This section describes how I searched 8 crystals of space group Cmcm for a formation energy of -0.836 eV/atom (within 0.070 eV/atom), computing the formation energy for each candidate in turn with PBEsol in the unnamed code. The mean nearest-neighbour distance of each candidate is known from earlier calculations and is listed below.

```
candidate,mean nearest-neighbour distance (Å)
Fe4O5,1.946
ThAl2Pt,2.775
Al3CoNiCu,2.430
V3GeN,2.087
ZrAl2O5,1.887
K2CrO4,1.944
VCo2SiGe,2.306
Mg3SeS2,2.598
```

For crystals of space group Cmcm, earlier calculations show that the formation energy mostly rises with the mean nearest-neighbour distance: a larger mean nearest-neighbour distance usually comes with a higher formation energy. This guided my choice.

For the first candidate, ZrAl2O5, the calculation gives -3.157 eV/atom.

Because this is too low, I picked Mg3SeS2 next, with a larger mean nearest-neighbour distance (2.598 Å). The calculation yields -1.389 eV/atom.

To raise the result, I turned to ThAl2Pt, which has a larger mean nearest-neighbour distance of 2.775 Å. Its result is -0.812 eV/atom.

This crystal is therefore the one I was looking for.